At which strain along a shortest lattice vector under uniaxial stress does the electron affinity of WMoS4 (single layer) reach 3.951 eV, within 0.008 eV? We answer this with PBE calculations in PySCF. We can only run the calculation at -1.5, -0.75, 0, +0.75 and +1.5 %. No other settings are available.

At 0 %, the first run gives 4.017 eV. This lies above the target. A second run at +1.5 % shows the direction. It gives 4.112 eV. A straight line through the last two runs reaches the target at about -1.04 %. The nearest available setting is -0.75 %. It gives 3.970 eV. We moved the right way but not far enough. At -1.5 % we get 3.929 eV. So none of the available settings works. The results for the neighbours -1.5 % and -0.75 % enclose 3.951 eV, yet both lie outside the tolerance. The nearer one is -0.75 %, with 3.970 eV. A straight line through both results reaches 3.951 eV near -1.10 %.